Aim: find the share of S replaced by Se at which S (P3_121) has a mean nearest-neighbour distance of 2.292 Å, within 0.020 Å, using rev-vdW-DF2 in VASP. We can run at 0, 33.3, 66.7 and 100 % only.

First run at 100 %: 2.459 Å. Because the first run already sits at the end of the available range and its result is too high, the search continues on the one remaining side with 66.7 %, which yields 2.285 Å. This meets the target of 2.292 Å within tolerance, and no further runs are needed. An interpolation between runs gives about 68.0 % for exactly 2.292 Å.